r2SCAN calculations in VASP 6.6.1 locate the pressure that gives CoB (Pnma) a mean nearest-neighbour distance of 1.952 Å, within 0.001 Å. The setup permits calculations at 0, 2.5, 5 and 10 GPa and at no other settings.

A first calculation at 5 GPa returns 1.944 Å.

The current result is too low, and pressure usually brings the atoms closer together. The search therefore tries 0 GPa next and obtains 1.951 Å. This is close enough to 1.952 Å to meet the tolerance, so no further runs follow.